**A crystal with a set elastic constant C11, sought among crystals that contain barium**

Which of 12 crystals that contain barium has an elastic constant C11 of 55.3 GPa, within 9.0 GPa? Candidates are calculated one after another with WC, run in SIESTA.

Known mean nearest-neighbour distance of the candidates, from previous calculations:

```
candidate	structure	mean nearest-neighbour distance (Å)
Ba3AgN	P6_3/mmc	2.8650
BaIn3	Cu3Au type	3.4936
BaAu2Se2	I4/mmm	2.9157
Ba2CaB2O6	R-3m	1.7318
BaNbO3	cubic perovskite	2.2119
BaPbF6	R-3m	2.1958
BaCa2PbSe	P4/mmm	3.0305
BaSnO3	cubic perovskite	2.2500
BaLi2Se2	I4/mmm	2.7429
BaCu2Se2	I4/mmm	2.6836
BaCa2PbS	P4/mmm	2.9523
BaO	NiAs type	2.7155
```

Earlier results for crystals that contain barium show that those with a larger mean nearest-neighbour distance mostly have a lower elastic constant C11. This was used to guide the choice.

For BaCu2Se2, taken first, the elastic constant C11 is 115.7 GPa. The result is too high, so a crystal with a larger mean nearest-neighbour distance is taken next: BaCa2PbS, with 2.9523 Å. It gives 85.8 GPa. From a straight line through the two latest results, a mean nearest-neighbour distance of about 3.2264 Å is expected to meet the target. BaCa2PbSe, with 3.0305 Å, is nearest among the remaining ones. Result: 81.2 GPa. The value lies above the target. A larger mean nearest-neighbour distance is therefore sought, and BaIn3, at 3.4936 Å, gives 55.9 GPa. With this, a crystal matching the target of 55.3 GPa is identified. The search ends here.